At which pressure does the change in volume per atom of AlGaIn2N4 (P3m1) reach −4.11 %, within 0.30 %? This is answered here by calculations with revPBE in SIESTA 5.4.2. For reference, the available settings are 3, 6, 9 and 12 GPa, and no others.

A first run is made at 9 GPa. The result is −5.81 %. That lies too low. To see how the value responds, a second run follows at 3 GPa, giving −2.16 %. A straight line through the last two runs reaches the target at about 6.2 GPa. The nearest available setting is 6 GPa, which gives −4.09 %. That is close enough to the target of −4.11 %, and the search stops here.